From 11 sheets that contain tin, a crystal with a minimum direct gap of 1.8 eV, within 0.1 eV, was sought. Each candidate was calculated individually with r2SCAN+D3(BJ) in the unnamed plane-wave code. Earlier calculations had given the mean nearest-neighbour distance of every candidate. These values are collected in the following table.

| candidate | form | mean nearest-neighbour distance (Å) |
|---|---|---|
| MgSn5O6 | single layer | 2.12 |
| Sn3Se5S | single layer | 2.66 |
| ZnSnSe2 | 2 layers | 2.55 |
| GeSn2Se5S | single layer | 2.58 |
| Sn3Se4S2 | single layer | 2.63 |
| SnS2 | 3 layers | 2.57 |
| ZnSn2O3 | 2 layers | 2.06 |
| FeSn2C6N6 | 2 layers | 1.35 |
| Zr2TiSnN4Cl4 | 3 layers | 2.20 |
| Nb2Sn3S10 | 2 layers | 2.47 |
| MgSn2O3 | single layer | 2.09 |

Earlier results for sheets that contain tin had shown a tendency for those with a larger mean nearest-neighbour distance to have a smaller minimum direct gap, and the search made use of this.

For Nb2Sn3S10, the first crystal calculated, the result was 0.3 eV.

The result was too low, so a crystal with a smaller mean nearest-neighbour distance was chosen next: ZnSn2O3, with a mean nearest-neighbour distance of 2.06 Å. It gave 1.9 eV.

This crystal was therefore the one sought, and the search ended.